## Finding the pressure that gives TaNb2N3 (P-3m1) a chosen density

We want the density of TaNb2N3 (P-3m1) to come to 10.85 g/cm³, within 0.01 g/cm³, and ask which pressure achieves this. The answer comes from r2SCAN calculations in VASP 6.6.1. We can carry out runs at 0, 2.5, 5, 7.5 and 10 GPa and at no other settings.

The first run, at 0 GPa, gives 10.55 g/cm³. So far the value is too low. Physics gives a clear hint here: pressure raises the density. Following that hint, we move to 5 GPa and obtain 10.70 g/cm³. By a straight-line estimate from the two latest runs, we need about 10.0 GPa. The closest setting is 10 GPa, which gives 10.85 g/cm³. This meets the tolerance, and no further runs are needed.

Here are all the runs from this section, arranged in the order in which they were performed.

```
pressure (GPa)  density (g/cm³)
0                         10.55
5                         10.70
10                        10.85
```